Identification of a crystal with a given bulk modulus among crystals of space group P-6

This entry searches 12 crystals of space group P-6 for a bulk modulus of 295 GPa, allowing a deviation of 10 GPa. Each candidate is calculated separately with PBEsol in the unnamed code.

The table below gives, for each candidate, the mean nearest-neighbour distance obtained in earlier calculations.

```
candidate     mean nearest-neighbour distance (Å)
TaWMoP3                                    2.4571
Fe6SiGeB                                   2.2397
NbVN2                                      2.1088
TaNbN2                                     2.0714
TaVMoP3                                    2.4152
Pd6Si2Ge                                   2.4723
Ca6Ag6SbAsP4                               2.7564
Ta2VN3                                     2.0438
Ba3Na3Bi2P                                 3.2367
TaMoN2                                     2.0523
Ge3Sn3N8                                   1.8985
HfTaVN3                                    2.0924
```

The choice follows a trend seen in earlier results for crystals of space group P-6, in which a larger mean nearest-neighbour distance mostly goes with a lower bulk modulus.

For TaVMoP3, the first candidate, the calculation yields 212 GPa. This is too low, so a crystal with a smaller mean nearest-neighbour distance is taken next: NbVN2, whose mean nearest-neighbour distance is 2.1088 Å. It gives 340 GPa. A straight line through the last two results places the target at a mean nearest-neighbour distance of about 2.2165 Å. Of the remaining candidates, Fe6SiGeB comes nearest (2.2397 Å), and it gives 212 GPa. The search ends without a match. From the results so far and the rule that guided the search, the wanted crystal should have a mean nearest-neighbour distance between 2.1088 Å and 2.2397 Å. None of the untried candidates falls in that range. The closest result was that of NbVN2, at 340 GPa.